The question addressed was which of 15 crystals of three elements attains a band gap of 3.891 eV, within 0.300 eV. The band gap was calculated successively for single candidates, using HSE06 with the unnamed code. Structural relaxation had been performed with r2SCAN before the calculations reported here. The mean atomic mass was available for every candidate in advance and is tabulated below.

| candidate | structure | mean atomic mass (u) |
|---|---|---|
| AlIn4N5 | R3m | 55.6 |
| TaVNi4 | Pmmn | 77.8 |
| AlCuRh2 | P4/mmm | 74.1 |
| RbZnF3 | cubic perovskite | 41.6 |
| Zr3N2O3 | Cmcm | 43.7 |
| LaNbO4 | I4_1/a | 49.3 |
| TiTaSi4 | Amm2 | 56.9 |
| InNiCu2 | P4/mmm | 75.2 |
| In4NiAu | P4/mmm | 119.2 |
| LiAlO2 | I-42d | 16.5 |
| Y3NbO7 | Pnma | 42.9 |
| La2Si2O7 | P2_1/m | 40.5 |
| SiGeSn | C2/m | 73.1 |
| Cr2FeTe4 | spinel | 95.7 |
| Mg2Cd3Te5 | R3m | 102.4 |

Since, for crystals of three elements, a higher mean atomic mass has mostly been accompanied by a smaller band gap in earlier results, candidates are chosen with this in view. A first calculation for La2Si2O7 gave 6.689 eV. Since the last result was too high, a candidate with a higher mean atomic mass was taken. For SiGeSn (73.1 u), 0.500 eV was obtained. Drawing a straight line through the previous two results pointed to a mean atomic mass of about 55.2 u. Among those left, AlIn4N5 (55.6 u) was closest. Its result was 0.959 eV. Since the last result was too low, a candidate with a lower mean atomic mass was taken. For Y3NbO7 (42.9 u), 4.533 eV was obtained. A linear estimate from the last two results indicated a mean atomic mass of about 45.2 u. The nearest remaining candidate, Zr3N2O3 (43.7 u), yielded 4.077 eV. The target of 3.891 eV is thus met within the tolerance, and the search is concluded after five runs.